The goal was to find, among 11 crystals of space group P2_1, a crystal with a minimum direct gap of 3.0 eV, give or take 0.1 eV. Candidates were calculated one by one with PBEsol in VASP.

The volume per atom of the candidates had been calculated before, and the values appear in the table below.

```json
[
  {"candidate": "Na2PHO4", "volume per atom (Å³)": 11.425},
  {"candidate": "VPb2Se2ClO8", "volume per atom (Å³)": 15.494},
  {"candidate": "SnCO4", "volume per atom (Å³)": 11.382},
  {"candidate": "TaAlO4", "volume per atom (Å³)": 9.812},
  {"candidate": "Cd3S3O10", "volume per atom (Å³)": 13.370},
  {"candidate": "GeCN2O", "volume per atom (Å³)": 9.538},
  {"candidate": "ZnI2O6", "volume per atom (Å³)": 14.236},
  {"candidate": "Cd2SiGeN4", "volume per atom (Å³)": 12.444},
  {"candidate": "HfSnS4", "volume per atom (Å³)": 21.178},
  {"candidate": "YTaO4", "volume per atom (Å³)": 11.726},
  {"candidate": "NbInS2O2", "volume per atom (Å³)": 15.738}
]
```

Earlier results for crystals of space group P2_1 showed that those with a larger volume per atom mostly had a smaller minimum direct gap, and this guided the choice.

The search began with HfSnS4, which gave 0.9 eV. The result fell short, so a crystal with a smaller volume per atom came next. VPb2Se2ClO8, at 15.494 Å³, gave 1.4 eV. That was too low, so the next candidate had a smaller volume per atom: SnCO4, with 11.382 Å³. It gave 1.9 eV. With the result too low, the next pick was GeCN2O, whose volume per atom was smaller at 9.538 Å³. It gave 4.1 eV. According to a linear estimate, the target corresponded to a volume per atom of about 10.460 Å³. The best match left was TaAlO4, at 9.812 Å³, giving 3.1 eV. That was close enough to 3.0 eV, so this crystal was the one the search had been looking for. It took five runs.